### The thickness of a film with (001) faces that gives LiScO2 (P4_12_12) a chosen mean nearest-neighbour distance

The target is a mean nearest-neighbour distance of 1.9292 Å for LiScO2 (P4_12_12), within 0.0010 Å. The setting to vary is thickness of a film with (001) faces. Each run uses PBEsol in CP2K 2026.2. The settings at which a calculation may be performed are restricted to 4.9, 6.6, 8.2 and 9.9 Å.

The first result is 1.9233 Å. It comes from the run at 8.2 Å.

Too low so far. One point cannot show the trend. The next run is at 4.9 Å, and it gives 1.9024 Å.

That step was in the wrong direction. So 9.9 Å, on the other side, is next. It gives 1.9289 Å.

The value is close enough to the target. No further runs are needed.